At which thickness of a film with (11-20) faces does the minimum direct gap of CdTe (wurtzite) reach 1.662 eV, within 0.020 eV? We answer this with RPBE+D3 calculations in VASP 6.6.1. The crystal structures had been relaxed with PBE before these calculations. Runs are possible only at 7, 9.3, 11.7 and 14 Å, so the answer is limited to these settings.

The first run, at 7 Å, gives 1.837 eV. Run one was made at the edge of the available settings. Its value was too high, which leaves settings on one side only. Setting 11.7 Å comes next and gives 1.506 eV. With the target bracketed by 7 Å and 11.7 Å, we choose 9.3 Å in between and obtain 1.665 eV. This meets the target: at 9.3 Å the value is 1.665 eV, after three runs.

The runs from this report are summarised below in the order they were made.

| thickness (Å) | minimum direct gap (eV) |
|---|---|
| 7 | 1.837 |
| 11.7 | 1.506 |
| 9.3 | 1.665 |